**Screening single layers for a chosen value of in-plane Young's modulus**

Which of these 10 single layers has an in-plane Young's modulus of 57.8 N/m, within 4.0 N/m? I answered this with MACE-MPA-0+D3(BJ) calculations in MACE, one candidate after another. From earlier calculations I already have the mean nearest-neighbour distance for every candidate, listed below.

\begin{tabular}{lr}
\hline
candidate & mean nearest-neighbour distance (Å) \\
\hline
WSe2 & 2.54 \\
B2PN & 1.54 \\
MnCl2 & 2.55 \\
ScSbTe3 & 2.93 \\
InS & 2.54 \\
ZnCl2 & 2.49 \\
ScBiSb2Te6 & 2.95 \\
WS2 & 2.41 \\
GaSe & 2.46 \\
Bi2Te3 & 3.09 \\
\hline
\end{tabular}

In earlier results for single layers, the mean nearest-neighbour distance and the in-plane Young's modulus mostly move in opposite directions, with a larger mean nearest-neighbour distance usually meaning a lower in-plane Young's modulus. This guides my choice.

Starting with ScBiSb2Te6, I obtain an in-plane Young's modulus of 49.8 N/m.

The result is too low. Next is ScSbTe3, whose mean nearest-neighbour distance is smaller at 2.93 Å, and it gives 57.6 N/m.

So this is the one, found after two runs.